Out of 10 tungsten vacancies in crystals that contain selenium, one is sought whose defect formation energy equals 3.2 eV within 0.1 eV. The defect formation energy is computed candidate by candidate with rev-vdW-DF2 in VASP 6.6.1.

Earlier calculations give the outward shift of the neighbours of each candidate. The values are listed below.

| candidate | crystal structure | defect | mean outward shift of neighbours (Å) |
|---|---|---|---|
| W4TeSe7 | P3m1 | W vacancy (site 1 of 4), cell of 35 atoms | -0.066 |
| W2Te2SeS | P3m1 | W vacancy (next to 3 S and 3 Se), cell of 23 atoms | 0.038 |
| WSeS | P-6m2 | W vacancy (next to 6 S), cell of 23 atoms | 0.031 |
| W2Mo2Te5Se3 | P3m1 | W vacancy (next to 6 Te), cell of 35 atoms | -0.093 |
| W2TeSe3 | P3m1 | W vacancy (site 3 of 4), cell of 35 atoms | -0.052 |
| W2Se3S | Pmn2_1 | W vacancy (next to 3 S and 3 Se), cell of 23 atoms | 0.019 |
| WMoTeSe3 | P3m1 | W vacancy, cell of 23 atoms | -0.001 |
| ZrWSeS3 | P3m1 | W vacancy, cell of 23 atoms | 0.103 |
| NbW3Se8 | Pmm2 | W vacancy (site 3 of 3), cell of 23 atoms | 0.038 |
| W2TeSe2S | P3m1 | W vacancy (next to 3 Se and 3 Te), cell of 23 atoms | -0.002 |

For tungsten vacancies in crystals that contain selenium, those with a larger outward shift of the neighbours have mostly shown a higher defect formation energy in earlier results. The choice of the next candidate follows this pattern.

First, the W vacancy in NbW3Se8 is examined. Its defect formation energy is 3.4 eV. Since the result is too high, a candidate with a smaller outward shift of the neighbours is chosen. The W vacancy in WSeS has an outward shift of the neighbours of 0.031 Å and gives 6.1 eV. The result for the W vacancy in WSeS moved away from the target, against the rule of thumb. The outward shift of the neighbours is therefore not all that counts. The search goes on. Since the result is too high, a candidate with a smaller outward shift of the neighbours is chosen. The W vacancy in W2Mo2Te5Se3 has an outward shift of the neighbours of -0.093 Å and gives 2.6 eV. A straight line through the last two results puts the target at an outward shift of the neighbours of about -0.072 Å. Of the remaining candidates, the W vacancy in W4TeSe7 comes nearest, with -0.066 Å. It gives 3.1 eV. This crystal meets the target of 3.2 eV within the tolerance. Four runs were needed in total.